### Candidate search for a specified minimum direct gap among crystals of space group P6_3/mmc

Among 11 crystals of space group P6_3/mmc, a crystal with a minimum direct gap of 0.80 eV, within 0.09 eV, was sought. Candidates were calculated one after another using LDA in GPAW 26.7.0. For each candidate, volume per atom was available from earlier calculations and is shown here.

<table>
<tr><th>candidate</th><th>volume per atom (Å³)</th></tr>
<tr><td>InS</td><td>24.864</td></tr>
<tr><td>Cs2Te</td><td>43.119</td></tr>
<tr><td>NaNbSe2</td><td>19.303</td></tr>
<tr><td>ScAuO2</td><td>13.180</td></tr>
<tr><td>Na3Sb</td><td>27.253</td></tr>
<tr><td>GaCuO2</td><td>10.791</td></tr>
<tr><td>ScGaO3</td><td>10.863</td></tr>
<tr><td>ScInSe3</td><td>25.334</td></tr>
<tr><td>LuGaO3</td><td>11.749</td></tr>
<tr><td>BaLiAs</td><td>25.703</td></tr>
<tr><td>AlInO3</td><td>10.630</td></tr>
</table>

Among crystals of space group P6_3/mmc, a larger volume per atom had mostly gone with a smaller minimum direct gap in earlier results, and the choice was guided by this.

The first candidate was ScAuO2, with a minimum direct gap of 1.85 eV. To bring the value down toward the target, InS was taken next for its larger volume per atom of 24.864 Å³. The result was 0.75 eV. Its result lay close enough to the target of 0.80 eV, so this was the crystal that was looked for.